This section seeks the biaxial strain in the (0001) plane at which Li3Al2 (R-3m) attains a density of 1.503 g/cm³, to within 0.004 g/cm³, using PBEsol as implemented in VASP 6.6.1. Calculations are available only at 0, +1, +2 and +3 %, so the answer can be given only in terms of these settings.

Starting at 0 %, the first run returns 1.565 g/cm³. The value obtained so far is too high, and since stretching a crystal usually lowers its density, the next run was placed at +1 %, which gave 1.535 g/cm³. Drawing a straight line through the two most recent runs places the target at roughly +2.1 %, so the next run is made at the nearest available setting, +2 %, and gives 1.505 g/cm³. This lies within the tolerance of the target, and the search therefore ends here.

The table below summarises these runs, each listed in its place in the sequence of the work.

```
strain (%),density (g/cm³)
0,1.565
1,1.535
2,1.505
```